Finding a wanted bulk modulus among crystals that contain titanium

Among 10 crystals that contain titanium, you look for a bulk modulus of 225 GPa, with a tolerance of 4 GPa. The calculations run one by one in UPET 0.3.1 with PET-MAD-S 1.6. For each candidate we already know the formation energy from previous calculations, as the table shows.

| candidate | formation energy (eV/atom) |
|---|---|
| Hf3TiC4 (P4/mmm) | -1.07 |
| TiTaAl2 (Amm2) | -0.37 |
| Ti6VW3Si6 (P312) | -0.68 |
| HfTi2C3 (I4/mmm) | -1.04 |
| TiNbAl4 (Amm2) | -0.44 |
| TiNbPtRu (P4mm) | -0.64 |
| TiRu2Mo (P4/mmm) | -0.32 |
| Ti3Mo3Si4 (Amm2) | -0.65 |
| ZrHfTiN3 (P2/m) | -1.94 |
| TiAl2Rh (P3m1) | -0.42 |

Past results for crystals that contain titanium guide the search. In these crystals a higher formation energy mostly means a lower bulk modulus.

The first candidate is TiTaAl2, and its bulk modulus comes out as 125 GPa. The result lies below the target. You move to a lower formation energy and pick ZrHfTiN3 (-1.94 eV/atom), which yields 224 GPa. ZrHfTiN3 yields 224 GPa and meets the target. This takes two runs in total.